For SiGe5C2 (R3m), which biaxial strain in the (0001) plane brings the strain normal to the plane to -0.343 %, within 0.090 %? Each trial is a PBEsol calculation in Quantum ESPRESSO. The available settings are -2, -1, +1 and +2 %. There are no runs at any other setting.

First run, at -2 %: 1.052 %. Current value: too high. The physics says that a crystal that is stretched in a plane usually gets thinner across it, so the next setting is +1 %, and it yields -0.394 %. That is within the tolerance, so the search stops here. Exactly -0.343 % lies at about +0.89 %, interpolated between runs.